# Tuning the band gap of Bi2TeSe2 (R-3m) by share of Se replaced by S

This study addressed the share of Se replaced by S required for a band gap of 1.535 eV in Bi2TeSe2 (R-3m), within 0.030 eV. The band gap was calculated with HSE06+D3 using VASP. Only the settings 0, 33.3, 66.7, 83.3 and 100 % were available for the calculations.

We started at 100 % and obtained 1.910 eV. With the first result too high at an end of the available range, all remaining candidates lay on a single side. 83.3 % was tried next and gave 1.831 eV. A linear estimate from the last two runs placed the target near 21 %. The run at 33.3 %, the closest available setting, yielded 1.548 eV. This met the target of 1.535 eV within the tolerance, completing the search after three runs.